The biaxial strain in the (0001) plane required for the minimum direct gap of SiSe2 (P3_121) to reach 1.52 eV, within a tolerance of 0.01 eV, is located by a series of PBEsol runs in GPAW. The accessible settings were limited to -1, -0.5, 0, +0.5 and +1 %, and no intermediate values were considered.

A value of 1.58 eV results from the initial calculation at 0 %. Since the value is too high and its dependence on the setting is not yet known, a run at -0.5 % is added, giving 1.52 eV. The tolerance is therefore satisfied, and the search was completed after two runs.